# Selecting among chlorine-doped crystals by their substitution energy

The question addressed here is which of 10 chlorine-doped crystals reaches a substitution energy of -0.496 eV, allowing a deviation of 0.100 eV. Candidates were calculated singly with MACE-MPA-0+D3(BJ) in MACE 0.3.16. For each candidate, the change in volume per atom has already been calculated. These values are collected below.

| candidate | crystal structure | defect | change in volume (%) |
|---|---|---|---|
| HfSi2SnO8 | Cmm2 | Cl-doped, cell of 24 atoms | 4.30 |
| Sb2TeSe2 | R3m | Cl-doped, +2% biaxial strain in the (0001) plane, cell of 35 atoms | 0.29 |
| MnPbI4 | R-3m | Cl-doped, cell of 24 atoms | -1.52 |
| Al4TeSe2S | P3m1 | Cl-doped, cell of 32 atoms | -0.19 |
| WSeS | P6_3mc | Cl-doped, cell of 24 atoms | -0.66 |
| Al2SeS | R3m | Cl-doped, cell of 32 atoms | 0.14 |
| Nb4Ag2O11 | R3c | Cl-doped, cell of 34 atoms | 3.66 |
| Pt2Sn3S10 | C2/m | Cl-doped, cell of 45 atoms | 0.82 |
| SnO2 | P4_2/mnm | Cl-doped, cell of 48 atoms | 2.59 |
| PtS2 | CdI2 type | Cl-doped, −0.8% biaxial strain in the (0001) plane, cell of 27 atoms | 0.09 |

Among chlorine-doped crystals, a larger change in volume per atom has in earlier results mostly gone together with a higher substitution energy, and the search makes use of this.

For Cl-doped Al2SeS, the first candidate, the calculated substitution energy is 0.304 eV.

The value lies above the target. Cl-doped WSeS, whose change in volume per atom is smaller at -0.66 %, is therefore calculated next and gives 0.156 eV.

To lower the result, a candidate with a smaller change in volume per atom is needed. Cl-doped MnPbI4, at -1.52 %, gives -0.545 eV.

Since the value is within the tolerance, this crystal is identified as the one sought, and no further candidates need to be examined.